## Which of the single layers that contain chlorine has the wanted ionisation energy

The aim is to find, among 10 single layers that contain chlorine, one with an ionisation energy of 5.708 eV, within 0.100 eV. Candidates are calculated one at a time with r2SCAN in the unnamed code. For the candidates, earlier calculations provide the band gap listed here.

| candidate | band gap (eV) |
|---|---|
| GaCl3 | 4.5 |
| BiTeCl | 2.2 |
| AlCl3 | 6.3 |
| TiCl3 | 0.6 |
| ScTeCl | 2.4 |
| LiNbCl6 | 2.5 |
| InCl3 | 4.6 |
| VClO | 0.2 |
| AsTeCl | 2.2 |
| InClO | 3.4 |

Among single layers that contain chlorine, a larger band gap has mostly gone with a higher ionisation energy in earlier results. The search uses this as a guide.

1. Starting with ScTeCl, the ionisation energy comes out as 7.253 eV.
2. Since the result is too high, VClO is chosen for its smaller band gap (0.2 eV). It gives 5.803 eV.

This is within the tolerance of the target, so this crystal is the one sought.